Searching crystals of space group Cm for a chosen volume per atom

We have 9 crystals of space group Cm and want one whose volume per atom is 31.28 Å³, plus or minus 0.80 Å³. One candidate at a time, we calculate it with PET-OMAD-S in UPET.

Here's the mean atomic mass of each candidate, known before we start.

| candidate | mean atomic mass (u) |
|---|---|
| Si13Ge | 31 |
| Al2In3As4P | 73 |
| Pb4Te2SeS | 149 |
| Ta5VN6 | 87 |
| GaAlN2 | 31 |
| Cd2Hg6SeS7 | 108 |
| Y2AlGa3N6 | 42 |
| Cd3Te2S | 104 |
| Cd5Te3Se2 | 110 |

For crystals of space group Cm, the mean atomic mass and the volume per atom have mostly risen together in earlier results: a higher mean atomic mass, a larger volume per atom. That tells us where to look next.

We start with Y2AlGa3N6, and its volume per atom comes out at 13.04 Å³. The value is below the target, so we move to Cd5Te3Se2, with its higher mean atomic mass of 110 u. It gives 31.66 Å³. That meets the target of 31.28 Å³ within the tolerance, so this crystal is the answer. The search took two runs.